Matching a wanted band gap within crystals of four elements

We look for a crystal with a band gap of 3.88 eV, give or take 0.20 eV, among 11 crystals of four elements. Each candidate is calculated in turn with PBE in Quantum ESPRESSO 7.5.

We start from results that are already available. Earlier calculations give the following values of formation energy for the candidates.

| candidate | structure | formation energy (eV/atom) |
|---|---|---|
| BaLiB3S6 | Cc | -0.9396 |
| Co2NiSiGe | P-6m2 | -0.2305 |
| Ga2In2AsP3 | R3m | -0.2696 |
| CaLiGaF6 | P-31c | -3.1657 |
| Hf2SiGeO8 | Cm | -2.7048 |
| YInSi2O7 | C2 | -2.7352 |
| Cr4GaCuS8 | F-43m | -0.7151 |
| Al2Ni2PtRu | P4mm | -0.4066 |
| Zn4TeSe2S | Ama2 | -0.6407 |
| TiSnPb2O6 | Imm2 | -1.7950 |
| Ca4Se3SO12 | Pm | -1.9334 |

In crystals of four elements, as earlier results show, the band gap mostly decreases as the formation energy becomes higher. This served as our guide in the search.

Our first candidate, CaLiGaF6, gives a band gap of 6.40 eV. The result is above the target. We therefore pick Ca4Se3SO12, whose formation energy is higher at -1.9334 eV/atom, and obtain 3.89 eV. This crystal is the one the search was after. Finding it took two runs in total.